This entry searches for the biaxial strain in the (0001) plane at which LuNbSe4 (P-6m2) has a volume per atom of 22.99 Å³, within 0.03 Å³. All runs use PBE+D3(BJ) in VASP 6.6.1. Runs are available only at -1, -0.5, 0, +0.5 and +1 %.

Run 1 at -0.5 % gives 23.14 Å³. The value is too high, and stretching a crystal usually gives it more volume. So -1 % comes next. It gives 22.99 Å³. This meets the target of 22.99 Å³. No further runs.